The task for Ti4Si3Ge (P2/m) is to find the biaxial strain in the (001) plane that brings its density to 4.95 g/cm³, within 0.01 g/cm³, using PET-OMAD-S calculations in UPET 0.3.1. Available settings for the runs: -1.6, 0, +0.8 and +1.6 %, and no others.

Run 1, at 0 %, comes out at 5.00 g/cm³.

Current result is too high, and stretching a crystal usually lowers its density. That points to +0.8 %, which comes out at 4.95 g/cm³.

This meets the tolerance. Search finished.